Among 9 crystals of space group P4/mbm that contain oxygen, we look for a formation energy of -3.1853 eV/atom within 0.0600 eV/atom, computing each candidate with LDA in SIESTA. For each candidate, the mean nearest-neighbour distance is known from earlier calculations. The table lists these values.

| candidate | mean nearest-neighbour distance (Å) |
|---|---|
| AgNbO3 | 2.0697 |
| NaTaO3 | 2.0622 |
| AgSbO3 | 2.0938 |
| Sr2ZrRuO6 | 2.1003 |
| Sr2ZrHfO6 | 2.1554 |
| SrZrO3 | 2.1725 |
| NaNbO3 | 2.0656 |
| Sr2NbRuO6 | 2.0731 |
| Sr2HfRuO6 | 2.0945 |

Among crystals of space group P4/mbm that contain oxygen, a larger mean nearest-neighbour distance has mostly gone together with a lower formation energy in earlier results, and the search makes use of this. The search opens with SrZrO3. Its formation energy is -3.8020 eV/atom. To raise the result, we pick Sr2ZrHfO6, whose mean nearest-neighbour distance is smaller at 2.1554 Å. The calculation gives -3.9249 eV/atom. The rule of thumb fails for Sr2ZrHfO6, so more than the mean nearest-neighbour distance matters here. We go on with the search. Since the result is too low, we go to a smaller mean nearest-neighbour distance: Sr2ZrRuO6, at 2.1003 Å, gives -3.1306 eV/atom. With its value inside the tolerance around the target of -3.1853 eV/atom, this crystal completes the search after three runs.